### Picking one of the films with (100) faces by its work function

The goal is a work function of 4.11 eV, within 0.06 eV, among 13 films with (100) faces. The candidates are calculated one by one with PBEsol in Quantum ESPRESSO. From previous calculations we already know the mean nearest-neighbour distance of each candidate. These values are listed here.

| candidate | crystal structure | film | mean nearest-neighbour distance (Å) |
|---|---|---|---|
| LaRh2B2C(100) | I4/mmm | 7.7 Å | 1.899 |
| RbMnTe2(100) | I-4m2 | 6.5 Å | 2.813 |
| MgFeF4(100) | Cmmm | 10.0 Å | 1.977 |
| Pt2SiGe(100) | Pmn2_1 | 3.6 Å | 2.430 |
| TaVO4(100) | Cmmm | 13.1 Å | 1.912 |
| Ti2Mo3(100) | C2/m | 12.7 Å | 2.576 |
| CoNiSi4(100) | Pmmn | 5.7 Å | 2.292 |
| In2Ni3Au(100) | I4mm | 3.9 Å | 2.448 |
| TiGe2(100) | Fddd | 7.5 Å | 2.548 |
| Ca2CuCl2O2(100) | I4/mmm | 5.7 Å | 2.281 |
| Ti2O3(100) | Pnma | 15.6 Å | 1.997 |
| LaNiPtSi2(100) | I4mm | 4.2 Å | 2.469 |
| Ba2Ca5(100) | C2/m | 6.6 Å | 3.782 |

The choice is guided by a pattern seen in earlier results for films with (100) faces: a larger mean nearest-neighbour distance mostly comes with a smaller work function.

Starting with MgFeF4(100), the work function is 5.24 eV.

That is too high, so a crystal with a larger mean nearest-neighbour distance is next: Ti2Mo3(100), whose mean nearest-neighbour distance is 2.576 Å. It gives 3.51 eV.

Fitting a straight line through the two most recent results gives a mean nearest-neighbour distance of about 2.368 Å, and the nearest remaining candidate, Pt2SiGe(100) at 2.430 Å, yields 4.88 eV.

The linear estimate from the last two results is a mean nearest-neighbour distance of about 2.512 Å, so we take TiGe2(100), whose mean nearest-neighbour distance of 2.548 Å is nearest among those left. It gives 4.08 eV.

With this result the search is complete, as this crystal is the one we set out to find.